Search among crystals of three elements for a set formation energy

Which of 10 crystals of three elements has a formation energy of -0.2309 eV/atom, to within 0.0500 eV/atom? Each candidate is calculated in turn with MS-PBEl in VASP.

Known values of mean atomic mass for the candidates are as follows.

```
candidate,structure,mean atomic mass (u)
Ti2GaC,R-3m,44.4
ScInS2,R-3m,56.0
GaInTe2,I4/mcm,109.9
MgZn4O5,I-4m2,36.6
CdPbS2,P4/mmm,95.9
Ga4Sb3As,Amm2,89.9
BaPt2B2,I4/mmm,109.8
VW2N3,R32,76.8
V6AlSn,Pm-3,56.4
HfGe2N4,I-42d,54.3
```

Candidates are picked using a trend seen in earlier results for crystals of three elements, where a higher mean atomic mass mostly goes with a higher formation energy.

1. The search starts with BaPt2B2, which gives -0.3743 eV/atom.
2. Since this lies below the target, the next candidate is GaInTe2, with a higher mean atomic mass of 109.9 u. It gives -0.2592 eV/atom.

With this result the crystal sought has been found, and the search ends.